**Finding a wanted ionisation energy among films that contain cadmium**

This section searches 12 films that contain cadmium for a crystal with an ionisation energy of 6.16 eV, allowing a deviation of 0.06 eV. Calculations with PBE+D3 in CP2K 2026.2 are carried out for one candidate after another. All structures had first been relaxed using PBE, and these calculations start from the relaxed geometries.

The table below lists the band gap of each candidate, taken from earlier calculations.

```
candidate          crystal structure                    film  band gap (eV)
Cd3HgSe2S2(010)                   Cm                   6.5 Å            1.6
CdSnSbP(11-20)                   R3m                   8.7 Å            0.5
Cd5Te2Se2S(11-20)                R3m                   6.7 Å            1.5
Zn6Cd2TeS7(11-20)                  –  8 Å, Te at the surface            2.3
Cd5Te4S(11-20)                   R3m                   9.2 Å            1.4
CdS(11-20)                  wurtzite                  10.5 Å            1.7
Mg5CdO6(100)                    C2/m                   9.2 Å            1.0
Zn3CdS4(11-20)                     –   8 Å, S at the surface            2.3
Zn6Cd2S7O(11-20)                   –   8 Å, O at the surface            1.9
MgCdSe2(11-20)                  P3m1                   8.6 Å            2.1
Zn6Cd2SeS7(11-20)                  –  8 Å, Se at the surface            2.2
CaCd2As2(11-20)                P-3m1                   8.9 Å            0.4
```

For films that contain cadmium, earlier results show a general trend: where the band gap is larger, the ionisation energy is mostly higher. This trend guides the choice.

1. The first candidate is Cd5Te4S(11-20), whose ionisation energy comes out as 5.42 eV.
2. The value falls short of the target. The next choice is Zn6Cd2SeS7(11-20), which has a larger band gap of 2.2 eV, and the calculation gives 6.13 eV.

This is close enough to the target of 6.16 eV, and the search among the crystals ends here.